LaNi2Sn2 (I4/mmm), density. Want 8.66 g/cm³, within 0.03 g/cm³. Will scan pressure. PBEsol calculations in VASP. The available settings are 0, 2, 4 and 8 GPa. Nothing in between can be run.

First run at 0 GPa: 8.09 g/cm³.

Value too low at this point. Pressure raises the density, so we try 4 GPa next. The run gives 8.39 g/cm³.

From a straight line through the last two results: about 7.6 GPa. Nearest setting, 8 GPa, gives 8.66 g/cm³.

Close enough to 8.66 g/cm³. Search done after three runs.